Finding the biaxial strain in the (001) plane that gives BaPd2As2 (I4/mmm) a wanted density

At which biaxial strain in the (001) plane does the density of BaPd2As2 (I4/mmm) reach 7.912 g/cm³, within 0.010 g/cm³? This is answered with PBEsol calculations in VASP. Only the following settings can be run: 0, +1.2, +2.4 and +3.6 %.

Starting at 0 %, the value comes out as 7.991 g/cm³. Current value: too high. Because stretching a crystal usually lowers its density, the search moves toward +1.2 %. Result: 7.912 g/cm³. That is close enough to the target 7.912 g/cm³, and the search ends after two runs.